Which of 11 crystals of space group R3m has a band gap of 0.702 eV, within 0.090 eV? Candidates are calculated one by one, using PW91 in SIESTA. The geometries used here are those obtained from an earlier relaxation with PBEsol. The mean atomic mass of each candidate is already known and is listed below.

| candidate | mean atomic mass (u) |
|---|---|
| Mn2CoNiSb2 | 78.5 |
| HfTiC | 79.5 |
| ScZnAlO4 | 28.8 |
| ZrSi4C5 | 26.4 |
| Sc2AlGaN4 | 30.3 |
| V2CoIrSi8 | 48.1 |
| Mg2Zn3Se2S3 | 49.9 |
| Al4InSb2As3 | 69.1 |
| Y2Sc2InN5 | 45.3 |
| SiGe2Sn | 73.0 |
| Na4Sb4Se7S | 72.7 |

In crystals of space group R3m, earlier calculations show the band gap tending to be smaller when the mean atomic mass is higher. Candidates are chosen with this in mind. The first candidate is ZrSi4C5, with a band gap of 0.983 eV. Being too high, this points towards a higher mean atomic mass. The candidate Sc2AlGaN4, with a mean atomic mass of 30.3 u, gives 0.718 eV. This crystal fits the target, and the search stops here.